Target: a maximum zone-centre vibration frequency of 202.99 cm⁻¹ for Ir (fcc), within 5.00 cm⁻¹. The share of Ir replaced by Rh is varied, and each run is calculated with PBEsol in VASP. Only the settings 0, 25, 50, 75 and 100 % are accessible to the calculations.

The first run, at 0 %, gives 193.01 cm⁻¹.

With the value of the first run too low at the extreme setting, the search can proceed in one direction only. It continues with 25 %, giving 215.74 cm⁻¹. The target of 202.99 cm⁻¹ lies between the results for 0 % and 25 %, which are neighbouring settings, yet neither result is within tolerance. The search ends without a match. The nearest result, 193.01 cm⁻¹, comes from 0 %. Linear interpolation places the target at about 11 %.